I search for the biaxial strain in the (001) plane that gives NiSi3P4 (I-42m) a volume per atom of 17.781 Å³ (tolerance 0.030 Å³), calculating with PBEsol in CP2K. I can only run the calculations at -1, 0, +1 and +2 %.

I start at 0 %, which gives 17.417 Å³. Stretching a crystal usually gives it more volume. With the current value too low, that points me to +2 %, and the run there gives 17.792 Å³. That is inside the tolerance, and I need no further runs.